## Finding a target volume per atom among crystals that contain fluorine

We calculate the volume per atom of 11 crystals that contain fluorine one after another, with LDA in GPAW, until one lands within 0.5 Å³ of 16.8 Å³. The table gives the known mean atomic mass of each candidate.

| candidate | structure | mean atomic mass (u) |
|---|---|---|
| TiClF3 | cubic perovskite | 28 |
| CdCuF4 | P4/mmm | 42 |
| CsPbBr2F | P4/mmm | 104 |
| BaAgTeF | P4/nmm | 98 |
| ScF3 | ReO3 type | 25 |
| LiPbF3 | cubic perovskite | 54 |
| BaZnSbF | P4/nmm | 86 |
| LiHF2 | R-3m | 11 |
| Cu2ClF | P4/mmm | 45 |
| SrClF | P4/nmm | 47 |
| AlPbS2F | P4/mmm | 63 |

Earlier results on crystals that contain fluorine guide the selection. Where the mean atomic mass is higher, the volume per atom is mostly larger as well.

For BaZnSbF, the first candidate, the calculation gives 22.5 Å³. Since the value is too high, we choose AlPbS2F, whose mean atomic mass is lower at 63 u. Its result is 16.7 Å³. The result for AlPbS2F comes out at 16.7 Å³, close enough to 16.8 Å³, and ends the search.